Using PET-OMat-S in UPET, we search 16 crystals that contain tin for one with a volume per atom of 20.8 Å³, allowing a deviation of 0.7 Å³. Candidates are calculated one at a time. Here are the candidates with their mean atomic mass, which is known in advance.

```
candidate    structure  mean atomic mass (u)
SnSb            P6/mmm                 120.2
V3Sn             Pm-3n                  67.9
Si5GeSn2           R3m                  56.3
SiSn          P6_3/mmc                  73.4
ZrFe2Sn2        I4/mmm                  88.1
Ru2SnPb3O9      P4/mmm                  72.4
Si4Ge6SnPb          Cm                  72.8
TiSn3O8             P2                  44.3
MnNiGeSn         F-43m                  76.2
ZrWSn2Se4S4         P2                  79.7
HfGeSnC            R3m                  95.5
V2MoSnO8          Immm                  37.0
Hg2Sn2TeS3        Pmmm                 107.8
Ni3Sn2Bi2         C2/m                 118.8
AlCu6Sn          P-6m2                  65.9
SnPb                Cm                 163.0
```

The choice of candidate is guided by earlier results for crystals that contain tin, in which a higher mean atomic mass mostly came with a larger volume per atom.

First, we calculate AlCu6Sn. The result is 13.4 Å³.

The value falls short of the target, so we go to a higher mean atomic mass. For HfGeSnC (mean atomic mass 95.5 u), the result is 21.1 Å³.

The search ends here, as this crystal matches what we were looking for.